Using PBE in CP2K, I looked for the thickness of a hydrogen-capped film with (11-20) faces at which the minimum direct gap of SiGe (wurtzite) equals 2.65 eV to within 0.06 eV. Only the following settings could be computed: 5.9, 7.9, 9.9 and 11.9 Å.

The first calculation, at 11.9 Å, comes out at 1.51 eV. Because I had started at an extreme setting and fallen short, there was only one direction left to go. I moved to 9.9 Å and obtained 1.77 eV. That step went the right way but not far enough, so I went further, to 5.9 Å. It gives 2.65 eV. Since this is within the tolerance, there was no need for another run.